For Co2NiRhP2 (P-62m), we search for the strain along [0001] under uniaxial stress that gives a volume per atom of 11.615 Å³, with a tolerance of 0.005 Å³. The calculations use MACE-MPA-0 in MACE. The available settings are -1, 0, +1 and +2 %. Nothing in between can be computed.

The first run, at +1 %, gives 11.682 Å³. The result so far is too high. Since stretching a crystal usually gives it more volume, the next run uses 0 %, which gives 11.648 Å³. From the last two runs, a linear estimate puts the target at roughly -1.0 %. We run at -1 %, as close as we can get, and obtain 11.616 Å³. This is within the tolerance of the target, so the search stops here.